Calculations with PBEsol in VASP are used to find the strain along [100] under uniaxial stress at which the uniaxial stress of HfTiB2 (Pmc2_1) comes to 4.537 GPa, within 1.000 GPa. Only the settings -2, -1, +1 and +2 % are available for runs.

The result of the first run, at -1 %, is -4.951 GPa. Here the value is too low, and more stretching needs more tensile stress. This points to +1 % as the next setting, which yields 4.668 GPa. This is within the tolerance of the target, so the search ends after two runs. Between the runs, the value would equal 4.537 GPa at roughly +0.97 %.